Matching a required transverse speed of sound within a set of crystals that contain selenium

Using LAMMPS at the Stillinger-Weber level, I search 17 crystals that contain selenium for a transverse speed of sound of 1.41 km/s, with a tolerance of 0.04 km/s, calculating one candidate at a time. Below, the candidates are listed with their mean atomic mass, which is already known.

```json
[
  {"candidate": "Cd2HgSe2S (P3m1)", "mean atomic mass (u)": 102.57},
  {"candidate": "Zn3CdTeSeS2 (Cm)", "mean atomic mass (u)": 72.41},
  {"candidate": "Hg2SeS (P-4m2)", "mean atomic mass (u)": 128.05},
  {"candidate": "ZnHgSeS (Pmm2)", "mean atomic mass (u)": 94.25},
  {"candidate": "Cd4HgTe4Se (R3m)", "mean atomic mass (u)": 123.96},
  {"candidate": "Zn8Te5Se2S (Pm)", "mean atomic mass (u)": 84.44},
  {"candidate": "Hg5Te2Se2S (R3m)", "mean atomic mass (u)": 144.82},
  {"candidate": "Cd4HgSe5 (P6_3mc)", "mean atomic mass (u)": 104.51},
  {"candidate": "ZnHg2SeS2 (Cm)", "mean atomic mass (u)": 101.61},
  {"candidate": "Cd5Te4Se (I-4m2)", "mean atomic mass (u)": 115.14},
  {"candidate": "Zn6TeSe3S2 (C2)", "mean atomic mass (u)": 68.41},
  {"candidate": "ZnCd4Se3S2 (Cm)", "mean atomic mass (u)": 81.61},
  {"candidate": "Zn5Te2Se2S (Cm)", "mean atomic mass (u)": 77.21},
  {"candidate": "Zn4TeSe2S (P1)", "mean atomic mass (u)": 72.39},
  {"candidate": "ZnCd5Te3Se3 (Cm)", "mean atomic mass (u)": 103.93},
  {"candidate": "Cd7Se2S5 (R3m)", "mean atomic mass (u)": 78.94},
  {"candidate": "Cd4SeS3 (Amm2)", "mean atomic mass (u)": 78.10}
]
```

Earlier results for crystals that contain selenium show that those with a higher mean atomic mass mostly have a lower transverse speed of sound. I use this trend to guide the choice of the next candidate.

The first candidate is ZnCd5Te3Se3, for which I obtain 2.09 km/s.

Too high. A crystal with a higher mean atomic mass comes next, namely Hg2SeS at 128.05 u, which gives 1.63 km/s.

Following a straight line through the last two results, the target should lie near a mean atomic mass of 139.59 u. The closest remaining candidate, Hg5Te2Se2S at 144.82 u, gives 1.42 km/s.

I therefore take this crystal as the one I was looking for, since its result meets the target within the tolerance. In total I made three runs.